The task is to find, among 11 crystals that contain gallium, one whose maximum zone-centre phonon frequency without LO shift equals 198.2 cm⁻¹ within 9.0 cm⁻¹. Calculations with PW91 in GPAW are done one candidate at a time.

The table below gives the mean nearest-neighbour distance of each candidate, taken from earlier calculations.

| candidate | structure | mean nearest-neighbour distance (Å) |
|---|---|---|
| GaAlP2 | P3m1 | 2.39 |
| AlGaSbP | Pmm2 | 2.49 |
| GaInAsP | Pmm2 | 2.49 |
| GaBP2 | P3m1 | 2.10 |
| GaInAsP | P3m1 | 2.51 |
| Ga2AsP | R3m | 2.42 |
| Al2GaInP4 | P3m1 | 2.41 |
| GaP | zinc blende | 2.40 |
| GaInP2 | P-4m2 | 2.46 |
| GaInSb2 | P-4m2 | 2.74 |
| GaInSb2 | P3m1 | 2.74 |

For crystals that contain gallium, earlier results indicate that the mean nearest-neighbour distance and the maximum zone-centre phonon frequency without LO shift tend to move in opposite directions. This informs which candidate to try.

We begin with GaP. The result is 353.2 cm⁻¹. Too high. We move to a larger mean nearest-neighbour distance and select GaInAsP (P3m1), with 2.51 Å. There the value is 309.5 cm⁻¹. This is too high. The next candidate should have a larger mean nearest-neighbour distance. We take GaInSb2 (P-4m2), with a mean nearest-neighbour distance of 2.74 Å. It gives 191.1 cm⁻¹. The search is complete after three runs. This is the crystal sought.